I need the biaxial strain in the (0001) plane at which WMoSe3S (P3m1) has an in-plane stress of -2.874 GPa, with a tolerance of 0.400 GPa. To find it I ran GFN1-xTB calculations in tblite at several settings. The settings open to me are -2, -1, +1 and +2 %. Nothing in between can be run.

At -1 % the result is -1.893 GPa. It is known that more stretching needs more tensile stress. The value I have is too high, so I stepped to -2 % on the appropriate side and obtained -3.922 GPa. No setting meets the target. The target of -2.874 GPa lies between the results for -2 % and -1 %, which are neighbours, but neither is within tolerance. The closest is -1 % with -1.893 GPa. A straight line between the two results reaches -2.874 GPa at about -1.5 %.